The share of La replaced by Y that brings the volume per atom of La3LuO6 (Cm) to 14.2 Å³ ± 0.1 Å³ is sought, using PBE in VASP. The answer must come from runs at 0, 33.3, 66.7 and 100 %, since these are the only settings that can be computed.

Run 1 is at 100 %: 13.5 Å³. The opening run at the end of the available range fell short of the target. With one side excluded, 66.7 % is tried next. It gives 14.3 Å³.

The target is met within the tolerance, which ends the search. An interpolation between runs puts the exact value of 14.2 Å³ near 70.9 %.